Identification of a crystal with a specified elastic constant C44 among crystals of space group R-3m that contain oxygen

An elastic constant C44 of 21.5 GPa, within 5.0 GPa, is the target of this search among 15 crystals of space group R-3m that contain oxygen. For each candidate, the elastic constant C44 is obtained from a separate MACE-MPA-0 calculation in MACE.

The following table lists the formation energy of every candidate, as known from earlier calculations.

| candidate | formation energy (eV/atom) |
|---|---|
| Mg3ZnSi2O8 | -2.69 |
| YSb5O12 | -1.85 |
| Eu2TeO | -2.07 |
| Hf5CO4 | -2.18 |
| KAsO2 | -1.17 |
| Zr4HfO10 | -3.49 |
| Mg2ScAl3O8 | -3.16 |
| Mg3ZnGe2O8 | -2.28 |
| Y2CO | -1.82 |
| Zn2PdPtO4 | -0.90 |
| Zr2HfSiO8 | -3.08 |
| ZrGeO4 | -2.31 |
| AuAsO2 | -0.57 |
| Mg3ZnSn2O8 | -2.18 |
| ScNbO2 | -2.38 |

The choice of candidates is guided by earlier results for crystals of space group R-3m that contain oxygen, in which a higher formation energy mostly goes with a lower elastic constant C44. The calculation of Y2CO is carried out first and gives 67.3 GPa. This result is above the target, so a crystal with a higher formation energy is taken next: KAsO2, whose formation energy is -1.17 eV/atom. It gives 37.5 GPa. A linear estimate from the last two results places the target near a formation energy of -0.82 eV/atom. The closest remaining candidate is Zn2PdPtO4, at -0.90 eV/atom, which yields 30.4 GPa. A higher formation energy is sought in the next candidate because the last result lies above the target. This leads to AuAsO2, with -0.57 eV/atom, which gives 22.9 GPa. With this result inside the tolerance, the crystal is identified as the one sought, after four runs.